The task is to find, among 13 films that contain bismuth, a crystal whose surface energy is 0.749 J/m², with a tolerance of 0.010 J/m². Each candidate is calculated in turn using LDA in CP2K 2026.2. Previous calculations provide the mean nearest-neighbour distance of each candidate, and the table below gathers them together.

```
candidate       crystal structure    film  mean nearest-neighbour distance (Å)
AlBBiAs(11-20)                R3m   5.9 Å                                2.127
BiPO4(100)                   Cmcm  10.5 Å                                1.677
InBi(110)             zinc blende   9.5 Å                                2.865
Bi2SO2(100)                I4/mmm   7.6 Å                                2.287
In2Ni3Bi2(001)               C2/m  10.2 Å                                2.531
BiSbTe2S(010)                  Pm  10.5 Å                                2.715
CaZnBiF(100)               P4/nmm   8.4 Å                                2.427
NaBiS2(11-20)                R-3m   4.0 Å                                2.554
CdBiS2Cl(001)                Pnma  12.5 Å                                2.545
Na3Bi(10-10)             P6_3/mmc   4.7 Å                                2.853
ZnBi(001)                    Pbca   8.3 Å                                2.585
Bi2SeO2(101)               I4/mmm  11.1 Å                                2.349
Ni3Sn2Bi2(001)               C2/m   5.2 Å                                2.507
```

Earlier results for films that contain bismuth show that those with a larger mean nearest-neighbour distance mostly have a lower surface energy. This guides the choice of the next candidate.

1. The search begins with CdBiS2Cl(001), for which the calculation gives 0.579 J/m².
2. Since the value falls short of the target, the next candidate should have a smaller mean nearest-neighbour distance. This is Bi2SO2(100), at 2.287 Å, which yields 0.689 J/m².
3. Assuming a straight line through the last two results gives an estimated mean nearest-neighbour distance of 2.146 Å. Of the candidates still open, AlBBiAs(11-20), with 2.127 Å, is closest. It gives 0.754 J/m².

That matches the target, 0.749 J/m², and the search ends here.